**On the biaxial strain in the (0001) plane at which Mo2Se3S (P-6m2) attains a prescribed volume per atom**

To find the biaxial strain in the (0001) plane that brings the volume per atom of Mo2Se3S (P-6m2) to 19.136 Å³ within 0.020 Å³, a series of MACE-MPA-0+D3(BJ) calculations was run in MACE. Calculations are, however, available only at -1.5, -1, -0.5 and 0 %, so the answer must be drawn from these settings alone.

Starting at 0 %, one obtains 19.585 Å³. Because stretching a crystal usually gives it more volume, a value that is too high indicates which side of the range to explore. The next run, at -0.5 %, yields 19.439 Å³. Taking the last two results to lie on a straight line gives an estimate of about -1.54 %, and the run is made at the nearest available setting, -1.5 %. It gives 19.146 Å³. This falls within the tolerance, and the search concludes after three runs.